The question addressed is which biaxial strain in the (001) plane brings the minimum direct gap of GeSnSeS (P2_1/m) to 0.98 eV, within 0.01 eV. Answers are obtained from optB88-vdW calculations carried out in SIESTA. The calculations were performed on structures that had been relaxed with rev-vdW-DF2 beforehand. Within this study, a crystal can be evaluated at -1.5, -1, -0.5 and 0 % only.

Starting at 0 %, one obtains 1.00 eV.

The first run used the extreme setting, and the value it gave is too high. Only settings on one side of the range remain, so −0.5 % is tried next. It gives 0.98 eV. This value satisfies the tolerance, and the search therefore ends.